# Setting the shear strain between [100] and [010] to obtain a given mean nearest-neighbour distance for Co2NiCu (Imm2)

We ask at which shear strain between [100] and [010] the mean nearest-neighbour distance of Co2NiCu (Imm2) reaches 2.446 Å within 0.001 Å, and answer this with PBEsol calculations in VASP. We compute this quantity only at 0, +1.2, +2.4 and +3.6 %.

At 0 %, the calculation yields 2.452 Å. The search starts at one end of the range, where the value turns out too high. The remaining settings all lie on one side, and the run with +1.2 % returns 2.446 Å. This result lies within the tolerance, and the search ends.